Biaxial strain in the (111) plane and the band gap of Cs2PtI6 (Fm-3m)

This section asks one question. What biaxial strain in the (111) plane gives Cs2PtI6 (Fm-3m) a band gap of 1.28 eV, within 0.01 eV? Runs with HSE06@PBE in GPAW settle it. All structures were first relaxed with r2SCAN. The calculations here used those structures. The calculations can be done at -0.75, 0, +0.75 and +1.5 % only.

At -0.75 %, the first run yields 1.24 eV. The search started from an extreme setting. That run gave a value that was too low. All remaining settings therefore lie on one side. The next choice was +0.75 %, which gave 1.30 eV.

A linear estimate from the last two runs points to about +0.25 %. We run the closest setting, 0 %, and get 1.27 eV. The result lies within the tolerance. No further runs are needed.